Which of 13 crystals of space group R-3m reaches a volume per atom of 11.2 Å³, within 0.8 Å³, is settled by calculation. With PBE in VASP 6.6.1, the candidates are treated one at a time.

The table below gives the mean atomic mass of each candidate, which is known beforehand.

```
candidate  mean atomic mass (u)
Sn2C3                      54.7
Ca2PTe                     59.7
B2F3                       15.7
Sr4Er                     103.5
Li3H8                       2.6
MgZn2O3                    33.8
Al3S4I                     42.0
V2W                        95.2
In2SbSe3                   98.1
Pd                        106.4
Ge2F3                      40.5
Ca2F                       33.1
Zn2CdTe3                  104.3
```

Earlier results for crystals of space group R-3m show that those with a higher mean atomic mass mostly have a larger volume per atom. This guides the choice of the next candidate.

1. The first candidate is Pd, whose volume per atom comes out as 15.3 Å³.
2. This is too high, so the next candidate should have a lower mean atomic mass: In2SbSe3, with a mean atomic mass of 98.1 u. It gives 29.5 Å³.
3. Against expectation, In2SbSe3 ends up further from the target. The mean atomic mass is a guide, not a law, and the search continues. Since the value is too high, the next candidate is Al3S4I, with a lower mean atomic mass of 42.0 u. Its result is 21.7 Å³.
4. To bring the value down, we move to a lower mean atomic mass and take B2F3, at 15.7 u. The calculation gives 11.6 Å³.

Its result lies within the tolerance of the target, so this is the crystal sought, found after four runs.